**Finding a crystal with the wanted maximum zone-centre phonon frequency without LO shift among crystals of space group Cm**

This search covers 12 crystals of space group Cm. The goal is a maximum zone-centre phonon frequency without LO shift of 233.65 cm⁻¹ within 30.00 cm⁻¹, and we calculate candidates one at a time using LDA in VASP 6.6.1. For each candidate, the mean nearest-neighbour distance from earlier calculations is as follows.

| candidate | mean nearest-neighbour distance (Å) |
|---|---|
| AlGaIn2O6 | 1.911 |
| GeSnS2 | 2.621 |
| Al5GaSb3P3 | 2.433 |
| Sc2AlGaO6 | 1.897 |
| Cs2Pb2Br3Cl3 | 2.982 |
| GeSnSe2 | 2.736 |
| In3BN4 | 1.838 |
| ZnCd2Hg3Te6 | 2.710 |
| GaB2AsN2 | 1.708 |
| HfTi2Pb3O9 | 2.014 |
| Mg2HgSeS2 | 2.457 |
| GeSnTe2 | 2.890 |

For crystals of space group Cm, earlier calculations suggest that the mean nearest-neighbour distance and the maximum zone-centre phonon frequency without LO shift tend to move in opposite directions: a larger mean nearest-neighbour distance mostly means a lower maximum zone-centre phonon frequency without LO shift. That guides which candidate to try.

Our first calculation is for Sc2AlGaO6 and gives 832.53 cm⁻¹. The value lies above the target, and GeSnSe2, whose mean nearest-neighbour distance of 2.736 Å is larger, is tried next. The result is 166.65 cm⁻¹. A linear estimate based on the last two results gives a mean nearest-neighbour distance of roughly 2.652 Å. Among those left, GeSnS2 is closest at 2.621 Å. Its result is 238.51 cm⁻¹. This is the crystal we were looking for, so the search stops here.